Among 11 crystals that contain zinc, I looked for one with a band gap of 0.722 eV (within 0.060 eV), calculating candidates one by one with WC in FLEUR. The crystal structures had been relaxed with PBEsol before these calculations. The mean atomic mass is already known for all candidates:

| candidate | mean atomic mass (u) |
|---|---|
| ZnSe (zinc blende) | 72.2 |
| MgZnSe2 (P3m1) | 61.9 |
| ZnAu (CsCl type) | 131.2 |
| TiZn2Pd (P4/mmm) | 71.3 |
| ZnCdAu2 (P2/m) | 142.9 |
| ZnAgPt2 (Pmmm) | 140.9 |
| Zn2Cd2SeS3 (P3m1) | 66.3 |
| Mg3ZnO4 (Pm-3m) | 25.3 |
| ZnAg3 (Cu3Au type) | 97.2 |
| Zn2TeSe (P3m1) | 84.3 |
| ZnGeN2 (R-3m) | 41.5 |

Among crystals that contain zinc, a higher mean atomic mass has generally gone together with a smaller band gap in earlier results. The selection here is guided accordingly.

1. For the first candidate, ZnAgPt2, the band gap comes out as 0.000 eV.
2. The value is too low. Moving to a lower mean atomic mass, the next candidate was ZnAg3, with 97.2 u, and it gave 0.000 eV.
3. Too low, so Zn2Cd2SeS3 was next, as its mean atomic mass of 66.3 u is lower. The result was 0.680 eV.

This crystal is accordingly the one that was being looked for, and no further candidates need to be examined.